# Which pressure gives the wanted mean nearest-neighbour distance for Hf2WMo3N6 (P3m1)

I looked for the pressure at which Hf2WMo3N6 (P3m1) has a mean nearest-neighbour distance of 2.207 Å, within 0.001 Å. The runs used MACE-MPA-0 in MACE 0.3.16. Keep in mind that the settings are limited to 0, 1.5, 3, 4.5 and 6 GPa.

First I tried 0 GPa. The result was 2.210 Å. The value is too high. From physics, pressure usually brings the atoms closer together. So the next run uses 3 GPa. The result is 2.204 Å. A straight line through the two latest results hits the target near 1.5 GPa. The nearest setting is 1.5 GPa, and there the result was 2.207 Å. This lies within the tolerance of the target. The search took three runs.